# Biaxial strain in the (110) plane as a means of setting the strain normal to the plane of SiGe7 (P-43m)

The question taken up next concerns SiGe7 (P-43m): which biaxial strain in the (110) plane gives it a strain normal to the plane of 0.80 %, to within 0.10 %? It is settled by calculations with PBEsol in GPAW. Calculations are available at -2, -1, +1 and +2 % and at no other settings.

The search opens with a run at +1 %, which gives −0.45 %. With the current result too low, the next step follows from the fact that a crystal that is stretched in a plane usually gets thinner across it. That step is −2 %, and its value is 1.08 %. The linear estimate from the last two runs is about −1.5 %, and the nearest available setting, −1 %, yields 0.51 %. Although the results for the neighbouring settings −2 % and −1 % enclose the target of 0.80 %, both remain outside the tolerance. The best of them is −2 %, which gives 1.08 %. By linear interpolation the target would be reached at about −1.5 %.